## A screen of films that contain arsenic by electron affinity

The runs below search 13 films that contain arsenic for one whose electron affinity is 3.57 eV, allowing 0.03 eV either way. Each run covers one candidate and uses PW91 in GPAW. The crystal structures had been relaxed with PBEsol before these calculations were made. For each candidate, the band gap is already known from previous calculations. These values are listed below.

```
candidate             crystal structure                    film  band gap (eV)
Al2Ga2In2Sb3As3(100)                  –  8 Å, Sb at the surface          0.363
AlGa2As2P(100)                    I-4m2                   5.9 Å          0.256
AlGa2In2As5(010)                     Cm                   8.2 Å          1.190
GaInAsP(11-20)                     P3m1                   4.1 Å          1.894
Ga2AsP(11-20)                       R3m                   7.8 Å          1.151
AlGaInAs3(100)                        –  8 Å, As at the surface          0.984
Ga3As2N(100)                       Imm2                   5.6 Å          0.647
Ga2InAs2P(11-20)                   P3m1                   8.1 Å          1.146
Al2Ga2In2As3P3(100)                   –   8 Å, P at the surface          1.089
Al2GaAsP2(11-20)                   P3m1                   7.8 Å          1.217
GaIn2As2P(11-20)                   P3m1                   8.3 Å          1.106
GaAlAs2(11-20)                      R3m                  18.0 Å          0.923
Al2AsP(11-20)                       R3m                  17.8 Å          1.010
```

Within films that contain arsenic, previous results show an opposite trend between the two properties: as the band gap increases, the electron affinity mostly decreases. The next candidate is chosen with this in mind.

For the first candidate, AlGaInAs3(100), the calculation gives 4.05 eV.

That is above the target. The next candidate therefore has a larger band gap: GaInAsP(11-20), at 1.894 eV, which gives 3.57 eV.

With this result the search is complete. It took two runs in total.